Finding the thickness of a film with (111) faces that gives Li2S (antifluorite) the wanted mean nearest-neighbour distance

Using PBE in VASP, I search for the thickness of a film with (111) faces at which the mean nearest-neighbour distance of Li2S (antifluorite) equals 2.441 Å, within 0.001 Å. I can only run the calculation at the following settings: 6.6, 9.9, 13.2 and 16.5 Å.

I begin at 16.5 Å, which gives 2.452 Å.

My first run used a setting at the end of the range, and its value came out too high. Only settings on one side remain, so I try 13.2 Å next, which gives 2.447 Å.

The change was in the right direction, though not large enough. A run further on, at 9.9 Å, yields 2.441 Å.

This is within the tolerance, so the search ends here.